Dependence of the volume per atom of CdPbS2 (Cm) on the strain along [001] under uniaxial stress

For CdPbS2 (Cm), the strain along [001] under uniaxial stress is varied until the calculated volume per atom equals 23.76 Å³ within 0.01 Å³. All runs use PET-OMat-S in UPET 0.3.1. Calculations are available only at the settings -2.25, -1.5, -0.75 and 0 %.

The search begins at -0.75 %, where the result is 23.81 Å³. The value so far is too high. Since stretching a crystal usually gives it more volume, the next run used -1.5 %, which gave 23.76 Å³. The result falls within the tolerance, which ends the search after two runs.